For Fe2CoNi (Cm), the aim is to find the pressure at which the density comes to 8.77 g/cm³ within 0.04 g/cm³. Calculations with SevenNet-0, carried out in SevenNet 0.13.0, settle the matter. At our disposal are runs at the settings 0, 2.5, 5 and 10 GPa and at no others, and it is within this set that the answer has to be found.

The search opens with a run at 10 GPa, which gives 9.26 g/cm³. It is known that pressure raises the density. With the current value too high, this fixes the side on which the search must continue, and the run with 2.5 GPa returned 8.85 g/cm³.

The last two runs, joined by a straight line, suggest that the target is reached at about 1.0 GPa. We therefore take 0 GPa, the nearest setting, and obtain 8.64 g/cm³. No available setting gives a result within the tolerance. The target 8.77 g/cm³ falls between the results for the neighbouring settings 0 GPa and 2.5 GPa, yet both remain too far from it. Of these, 2.5 GPa comes closest, at 8.85 g/cm³. Interpolating linearly between them, the target would be reached near 1.5 GPa.